The aim is to find the biaxial strain in the (0001) plane at which the density of WSeS (P-3m1) reaches 8.729 g/cm³, to within 0.030 g/cm³. This is determined from calculations with PBE+D3(BJ) in GPAW. Runs can be carried out at -2, -1, 0, +1 and +2 %, and nowhere in between.

Starting at −1 %, the result is 8.938 g/cm³. At this stage the result is too high. It is known that stretching a crystal usually lowers its density, so the search moved to +1 %, which gave 8.649 g/cm³. The last two runs, joined by a straight line, reach the target at approximately +0.4 %. The next run is therefore at 0 %, which gives 8.792 g/cm³. The search stops here with no setting inside the tolerance. Between the neighbouring settings 0 % and +1 % the result passes 8.729 g/cm³, and a straight line through the two results reaches it at roughly +0.4 %. The closest actual result is that of 0 %, 8.792 g/cm³.